The aim is to find the biaxial strain in the (001) plane at which W2Si3Ge (Amm2) has a volume per atom of 14.022 Å³, within 0.030 Å³. Method: r2SCAN in VASP 6.6.1. Calculations can be done at 0, +0.8, +1.6 and +2.4 % and at no other setting.

Starting at 0 % gives 13.832 Å³. So far the result is too low. Because stretching a crystal usually gives it more volume, the search moves to +1.6 %, which gives 14.202 Å³. A straight line through the two latest runs points to about +0.82 %. The run at +0.8 %, closest to it, gives 14.015 Å³. The result lies within the tolerance, so no further run is needed.